## Tuning Ti3VSi4 (Pmmm) to a chosen density of states near the Fermi level by varying the strain along [100] under uniaxial stress

For Ti3VSi4 (Pmmm), we look for the strain along [100] under uniaxial stress at which the density of states near the Fermi level comes to 0.604 states/eV per atom within 0.004 states/eV per atom. All runs use PBEsol and are done in VASP 6.6.1. Runs can be done at -2.4, -1.2, 0, +1.2 and +2.4 %, but not at any setting in between or beyond.

The first run, at +2.4 %, gives 0.676 states/eV per atom. The value from the first run, taken at one end of the settings, is too high. Settings on one side are all that is left to try. Next comes +1.2 %, giving 0.647 states/eV per atom. The change helped, just not enough, so we push on to 0 %. The result there is 0.623 states/eV per atom. From a straight line through the two latest results, the target should be reached at about -0.9 %. Running at -1.2 %, the nearest option, gives 0.604 states/eV per atom. That is close enough to the target of 0.604 states/eV per atom, so the search ends after four runs.

The table below lists every run described above, in the order in which they were made.

| strain (%) | DOS within 0.2 eV of the Fermi level (states/eV per atom) |
|---|---|
| 2.4 | 0.676 |
| 1.2 | 0.647 |
| 0 | 0.623 |
| -1.2 | 0.604 |